Calculations with PBE+D3(BJ) in GPAW were used to find the pressure that brought the mean nearest-neighbour distance of Ga3InSe2S2 (P3m1) to 2.4263 Å, within 0.0020 Å. Only the settings 0, 1, 2, 3 and 4 GPa were available for runs.

The first run, at 0 GPa, gave 2.4620 Å. So far the result was too high. It is known that pressure usually brings the atoms closer together. On that basis 1 GPa was chosen next. It gave 2.4523 Å.

From a straight line through the last two points, the target lay at about 3.7 GPa. At 4 GPa, the nearest available setting, the result was 2.4275 Å. The result lay within the tolerance, so the search stopped there.